This section seeks the biaxial strain in the (001) plane that brings the volume per atom of BaSi (Cmcm) to 29.7 Å³, within 0.1 Å³. The calculations are done with PBEsol in VASP. Only the settings -3, -1.5, 0, +1.5 and +3 % were available for the runs.

Starting at +3 %, the calculation gives 31.9 Å³. It is known that stretching a crystal usually gives it more volume. With the present value too high, the next run therefore uses 0 %, which yields 30.5 Å³. Linear estimation from the last two runs gives about −1.7 %. Of the available settings, −1.5 % lies nearest, and it yields 29.7 Å³. With this value inside the tolerance, the search is complete after three runs.